For W2MoSi6 (C222), we search for the biaxial strain in the (100) plane that gives a volume per atom of 13.1 Å³ within 0.1 Å³. The calculations use PBEsol in VASP. Only the settings -1.2, 0, +1.2 and +2.4 % are open to calculation.

The search begins at +1.2 %, where the result is 13.5 Å³. The value so far is too high. Since stretching a crystal usually gives it more volume, the next run moves to -1.2 %, which gives 13.1 Å³. With this value inside the tolerance, no further run is needed.